# Tuning the in-plane stress of AlGa2As3 (Imm2) by biaxial strain in the (001) plane

At which biaxial strain in the (001) plane does the in-plane stress of AlGa2As3 (Imm2) come to -0.74 GPa, within 0.20 GPa? Calculations with PBE in CP2K are used to answer this. Only the following settings can be computed: -1.5, -0.75, +0.75 and +1.5 %.

The first run, at +0.75 %, gives 0.78 GPa. The next run uses -1.5 % and gives -1.68 GPa. It was chosen because the value so far is too high and more stretching needs more tensile stress. A straight line through the last two runs reaches the target at about -0.64 %. The nearest available setting is -0.75 %, which gives -0.81 GPa. The value falls inside the tolerance, which ends the search.